**Selection of a crystal with a target formation energy from crystals that contain niobium**

From a set of 16 crystals that contain niobium, a crystal with a formation energy of -0.48 eV/atom, allowing a deviation of 0.04 eV/atom, is to be found. Each candidate is calculated individually in GPAW at the r2SCAN level. Below, each candidate is listed with its mean nearest-neighbour distance from earlier calculations.

| candidate | mean nearest-neighbour distance (Å) |
|---|---|
| NbFeBi (half-Heusler) | 2.6204 |
| NbMo (P2/m) | 2.7143 |
| Nb5As6 (P6_3/mcm) | 2.5984 |
| TaNb2WP4 (Amm2) | 2.4982 |
| Nb2InC (P6_3/mmc) | 2.3987 |
| NbMo (CsCl type) | 2.7893 |
| TaNb2P3 (Fdd2) | 2.5352 |
| NbN (WC type) | 2.2277 |
| NbCo2Pt (P4/mmm) | 2.6354 |
| NbP (WC type) | 2.5442 |
| Ta3Nb2WC6 (P-62m) | 2.2397 |
| Nb6CoRh (Pm-3) | 2.6136 |
| HfNbIr6 (Fm-3m) | 2.7734 |
| Nb2WCN2 (Pm) | 2.0788 |
| TaNbAl6 (P4/nmm) | 2.7129 |
| LiNbSe3 (C2/m) | 2.5996 |

The choice of candidates is guided by earlier results for crystals that contain niobium, in which a larger mean nearest-neighbour distance mostly goes with a higher formation energy.

A first calculation is made for NbN, yielding -1.35 eV/atom.

A larger mean nearest-neighbour distance is sought in the next candidate because the last result lies below the target. This leads to NbFeBi, with 2.6204 Å, which gives 0.15 eV/atom.

Drawing a straight line through the last two points, the target should sit near a mean nearest-neighbour distance of 2.4555 Å. TaNb2WP4 is nearest among those left, with 2.4982 Å, and comes out at -0.93 eV/atom.

From the last two results, a linear estimate points to a mean nearest-neighbour distance of roughly 2.5491 Å. Among those left, NbP is closest with 2.5442 Å. It returns -1.11 eV/atom.

Contrary to expectation, NbP gives a value further from the target. This indicates that the mean nearest-neighbour distance is not all that counts, and further candidates are considered. A larger mean nearest-neighbour distance is sought in the next candidate because the last result lies below the target. This leads to Nb6CoRh, with 2.6136 Å, which gives -0.16 eV/atom.

A linear estimate from the last two results places the target near a mean nearest-neighbour distance of 2.5902 Å. The closest remaining candidate is Nb5As6, at 2.5984 Å, which yields -0.49 eV/atom.

The target is thereby met within the tolerance, and this crystal is taken as the one looked for.